# Finding the pressure that gives BaBr2 (Pnma) the right minimum optical phonon frequency

Calculations with PBEsol in Quantum ESPRESSO are used to track down the pressure at which the minimum optical phonon frequency of BaBr2 (Pnma) comes to 52.73 cm⁻¹, allowing a margin of 1.00 cm⁻¹. Runs are available at 0, 2, 4 and 8 GPa and at no other settings.

To begin with, a run at 0 GPa gives 28.29 cm⁻¹. Since the opening run was already at an extreme setting and fell short, the search could only move in one direction from there. It turned next to 2 GPa, which yields 36.65 cm⁻¹. A linear estimate from the last two runs points to roughly 5.8 GPa, so the next run uses the nearest available setting, 4 GPa, and yields 42.77 cm⁻¹. On a linear estimate, the target lies at about 7.3 GPa. The nearest setting that can be used is 8 GPa, and it gives 52.47 cm⁻¹. That falls inside the tolerance, which brings the search to a close.

Here is the full set of runs, in the order in which they were performed.

| pressure (GPa) | min. optical phonon at Γ (cm⁻¹) |
|---|---|
| 0 | 28.29 |
| 2 | 36.65 |
| 4 | 42.77 |
| 8 | 52.47 |